### Finding the thickness of a film with (100) faces at which WMoSi4 (C2/m) reaches a target density of states near the Fermi level

The question here is the thickness of a film with (100) faces at which the density of states near the Fermi level of WMoSi4 (C2/m) comes to 0.265 states/eV per atom, within 0.040 states/eV per atom. It is answered by calculations with PBE in PySCF 2.15.1. The crystal structures had been relaxed beforehand with PBEsol. Calculations can be done at 3.9, 7.8, 11.7 and 15.6 Å and at no other setting.

At 11.7 Å, the first run gives 0.400 states/eV per atom. The value is too high. Since a single run does not show the direction, a second one follows at 15.6 Å and gives 0.291 states/eV per atom. This agrees with 0.265 states/eV per atom to within the tolerance, and the search is complete.